Here the aim was a mean nearest-neighbour distance of 3.49 Å, within 0.03 Å, among 10 crystals of space group P4/mmm that contain chlorine. Each candidate was calculated in turn at the PBE level in Quantum ESPRESSO.

Known values of the mean atomic mass for all candidates are given in the following table.

```
candidate	mean atomic mass (u)
K2BrCl	48
BaNa4S2Cl2	40
CuAgCl2	61
CsSnBrCl2	80
Cs3Ag2Cl5	79
Rb5ICl4	70
CsRbBrCl	83
K2FeCuCl6	41
Cs3K2Cl5	65
Cs2SnPbCl6	80
```

Guided by earlier results for crystals of space group P4/mmm that contain chlorine, candidates were chosen on the basis that a higher mean atomic mass mostly goes with a larger mean nearest-neighbour distance among them. We began with BaNa4S2Cl2, whose mean nearest-neighbour distance comes out as 2.81 Å. With the value below the target, we turned to Cs3Ag2Cl5, whose mean atomic mass is higher at 79 u, giving 3.31 Å. Next, CsRbBrCl was chosen for its higher mean atomic mass of 83 u, since the previous value was too low. It yields 3.51 Å. This crystal is therefore the one sought, and the search ended after three runs.